For TiCdAsP (R3m), the biaxial strain in the (0001) plane that gives a density of 4.61 g/cm³ within 0.01 g/cm³ is determined with PBEsol, using GPAW. Runs are restricted to -2, -1, 0, +1 and +2 %.

The first run, at 0 %, gives 4.59 g/cm³. The value obtained so far is too low. Since stretching a crystal usually lowers its density, -2 % was run next, and 4.64 g/cm³ was obtained. A straight line through the last two runs reaches the target at about -0.8 %. The nearest available setting, -1 %, gives 4.61 g/cm³. With this, 4.61 g/cm³ is reached within the tolerance, and no further setting is tried.